Bi2Te2Se (R-3m): finding the strain along [11-20] under uniaxial stress that gives the wanted density

At what strain along [11-20] under uniaxial stress does the density of Bi2Te2Se (R-3m) reach 7.258 g/cm³, within 0.004 g/cm³? We answer this with rVV10 calculations in the unnamed plane-wave code. Pick from 0, +1.5, +3 and +4.5 %. Those are the only settings we can run.

Our first setting is 0 %. It gives 7.346 g/cm³.

With the value too high, we look to what we know: stretching a crystal usually lowers its density. This points to +1.5 %, which gives 7.313 g/cm³.

Draw a straight line through the last two results. It hits the target near +4.0 %. We run at +4.5 %, the closest setting we have, and get 7.256 g/cm³.

That is within the tolerance, so the search stops here.